# Search for a given change in volume per atom in aluminium-doped crystals that contain oxygen

The search covers 12 aluminium-doped crystals that contain oxygen for a change in volume per atom of -6.5 %, within 0.1 %. Each candidate is run separately with PBEsol in VASP.

The table lists the distance to the site's neighbours of each candidate, as known from earlier calculations.

\begin{tabular}{lrrr}
\hline
candidate & crystal structure & defect & mean distance to neighbours (Å) \\
\hline
MgZnCdO3 & Cm & Al-doped, cell of 36 atoms & 1.800 \\
ZnGa2O4 & spinel & Al-doped, cell of 28 atoms & 1.837 \\
Mg2SiO4 & Imma & Al-doped, cell of 28 atoms & 1.930 \\
Si2N2O & Cmc2\_1 & Al-doped, cell of 30 atoms & 1.814 \\
Ag5Pb2O6 & P-31m & Al-doped, cell of 26 atoms & 1.966 \\
HfSiSn2O8 & Cmm2 & Al-doped, cell of 48 atoms & 1.972 \\
GaInO3 & R3c & Al-doped, cell of 40 atoms & 1.959 \\
ScGa2InO6 & P-3m1 & Al-doped, cell of 30 atoms & 1.868 \\
TiZnO3 & R3c & Al-doped, cell of 40 atoms & 1.930 \\
SiCO4 & P2\_1 & Al-doped, cell of 24 atoms & 1.747 \\
ZrTiPb2O6 & P4mm & Al-doped, cell of 30 atoms & 1.819 \\
ZnBeO2 & I-42d & Al-doped, cell of 32 atoms & 1.828 \\
\hline
\end{tabular}

Among aluminium-doped crystals that contain oxygen, those whose distance to the site's neighbours is larger have mostly shown a smaller change in volume per atom in earlier results. The search uses this as a guide.

The first candidate, Al-doped Mg2SiO4, gives -1.5 %. This is too high. The next candidate should have a larger distance to the site's neighbours. Al-doped Ag5Pb2O6, at 1.966 Å, gives -6.4 %. This crystal is the one the search was looking for.